Which of 10 crystals that contain strontium has a Young's modulus of 42.18 GPa, within 6.00 GPa, is examined here with PBE in the unnamed code, the Young's modulus being calculated for one candidate at a time. As a starting point, the formation energy of each candidate, as determined in earlier calculations, is shown below.

```
candidate	structure	formation energy (eV/atom)
Sr2TiPbO6	P4/mmm	-2.312
SrCeO3	P3m1	-3.093
BaSrZr2O6	Pmm2	-3.263
Sr2TiNbO6	P4/mmm	-3.000
Sr3BAsO3	P6_3/mmc	-2.358
SrCaO2	R-3m	-2.808
Ba2SrZr2SnO9	Cmmm	-2.914
Sr2SiN2Cl2	C2/m	-1.382
SrSi2	P4_332	-0.368
SrCa3Hg2Sn2	P-4m2	-0.661
```

Earlier results indicate that, within crystals that contain strontium, the Young's modulus mostly falls as the formation energy rises: those with a higher formation energy have a lower Young's modulus. The search was directed on this basis. A value of 71.09 GPa is found for the first candidate, SrCeO3. The value is too high, and SrCaO2, having a higher formation energy of -2.808 eV/atom, is therefore examined. It gives 151.52 GPa. Against the expected trend, SrCaO2 gives a value further from the target. Evidently the formation energy is not the sole factor, and further candidates are examined. To lower the result, a crystal with a higher formation energy is selected: Sr2SiN2Cl2 (-1.382 eV/atom). Its calculation yields 41.13 GPa. This crystal meets the target within the tolerance and is thus the one being looked for.